Among 9 crystals that contain tin, we want one whose effective electron mass is 0.56 mₑ, within 0.01 mₑ. The effective electron mass comes from PBE calculations in Quantum ESPRESSO 7.5, one crystal at a time. Earlier calculations give the band gap of each candidate. The table lists them.

```
candidate      structure  band gap (eV)
Na2SnPbI6           P4/m            1.1
Sr4Zr2SnPbO12       P4/m            1.8
HfSnO4             P-4m2            1.8
SiGe2SnO8             P3            3.0
SnSiO4             F-43m            2.8
ZrHfSn2O8           P222            2.8
MgZnSnO4            Pmma            1.3
In2GeSnO7             Cm            1.6
HfTi2SnO8           Imm2            1.8
```

Among crystals that contain tin, the effective electron mass is mostly larger where the band gap is larger. This is known from earlier results. We choose candidates with it in mind.

Candidate 1 is Na2SnPbI6. We get an effective electron mass of 0.15 mₑ. The result is too low, so we go to a larger band gap. The next candidate is SnSiO4 (band gap 2.8 eV). We get 0.47 mₑ. This falls short. We try SiGe2SnO8, with a larger band gap of 3.0 eV. It gives 0.55 mₑ. This value is close enough to 0.56 mₑ. We have found our crystal.